The mean nearest-neighbour distance of ZrSe2 (CdI2 type) is to be brought to 2.6961 Å, within 0.0020 Å, by choosing the biaxial strain in the (0001) plane. The calculations use VASP with PBE+D3(BJ). Calculations can be done at 0, +1, +2 and +3 % and at no other setting.

The search begins at 0 %, with a result of 2.6859 Å.

It is known that stretching a crystal usually moves its atoms apart. With the current value too low, the search continues at +1 %, which yields 2.6933 Å.

The direction was right, but the step was too short. A run further on, at +3 %, gives 2.7085 Å.

The results at +1 % and +3 % enclose the target. The next run is therefore at +2 %, between them, and yields 2.7009 Å.

The search ends without a setting within the tolerance. Between +1 % and +2 %, which are adjacent, the result crosses 2.6961 Å, and +1 % comes closest with 2.6933 Å. Interpolating linearly between them gives roughly +1.4 %.